At what pressure is the mean nearest-neighbour distance of SiC (zinc blende) equal to 1.846 Å, within 0.003 Å? PBE calculations in ABINIT give the answer. The search is limited to 0, 5, 10 and 20 GPa, as runs at other settings are not possible.

The first run, at 0 GPa, gives 1.895 Å. So far the result is too high. Because pressure usually brings the atoms closer together, the search moves to 10 GPa, which gives 1.868 Å. A linear estimate from the last two runs puts the target near 18.1 GPa. The closest setting, 20 GPa, gives 1.845 Å. Close enough to the target. Search finished after three runs.